We seek a crystal with a band gap of 1.374 eV, within 0.070 eV, among 8 crystals that contain mercury. Each candidate is calculated in turn with LAK, using VASP. The atomic positions and cell shapes had been optimised with LDA in advance. The mean atomic mass of each candidate needs no new calculation. It is given in the table below.

```
candidate   structure  mean atomic mass (u)
Zn5HgSe6         P3m1                 83.44
HgH2           rutile                 67.54
CdHgPF          P-6m2                 90.74
Zn5HgTe6         P3m1                107.76
CsHgSbS3       Cmc2_1                 91.91
CdHg5Te3S3       P3m1                132.86
Zn5HgS6          P3m1                 59.99
CsHgSbSe3      Cmc2_1                115.36
```

For crystals that contain mercury, the band gap has mostly decreased as the mean atomic mass increased in earlier results. The choice of the next candidate follows this pattern. The calculation begins with CdHgPF and yields 0.000 eV. Since the result is too low, a candidate with a lower mean atomic mass is chosen. Zn5HgS6 has a mean atomic mass of 59.99 u and gives 1.899 eV. Drawing a straight line through the two latest results gives a mean atomic mass of roughly 68.49 u. Among those left, HgH2 lies nearest, at 67.54 u. It yields 1.862 eV. This result is too high. A crystal with a higher mean atomic mass is taken next. This is Zn5HgSe6, with a mean atomic mass of 83.44 u, and it gives 1.322 eV. With this result the sought crystal is found. The search is complete.